**Which of the crystals that contain silicon has the wanted elastic constant C33?**

The goal is an elastic constant C33 of 190 GPa, within 10 GPa. There are 14 crystals that contain silicon to choose from, and each is calculated with MACE-MPA-0 in MACE only when needed. Before starting, look at the volume per atom of the candidates, which earlier calculations provide:

| candidate | structure | volume per atom (Å³) |
|---|---|---|
| Ni2Pt2SiGe | P-6m2 | 13.3 |
| MgCu2SiO4 | P-3m1 | 10.9 |
| Cr3MoSi4 | R3 | 13.2 |
| TaPdSi | P-62m | 15.0 |
| Pd3Ru3Si2Ge | P-6 | 14.2 |
| NdMn6Si6 | P6/mmm | 13.6 |
| LaNbSiGeO8 | I-4m2 | 12.8 |
| NbSi2BiO8 | I-4m2 | 12.0 |
| NbSi4C5 | R3m | 11.4 |
| Si4Ge | R-3m | 20.9 |
| Mn2CdSiO6 | P-3m1 | 11.3 |
| Hf2SiGeO8 | I-4 | 10.3 |
| CoPt2RuSi8 | P4mm | 15.2 |
| Si14GePb | P-42m | 21.7 |

Among crystals that contain silicon, earlier results show that a larger volume per atom mostly goes with a lower elastic constant C33. We use this to choose the next candidate.

The first candidate is Hf2SiGeO8, with an elastic constant C33 of 312 GPa. With the value above the target, Pd3Ru3Si2Ge is chosen for its larger volume per atom of 14.2 Å³. It yields 182 GPa. That is close enough to 190 GPa: Pd3Ru3Si2Ge gives 182 GPa, and two runs were needed.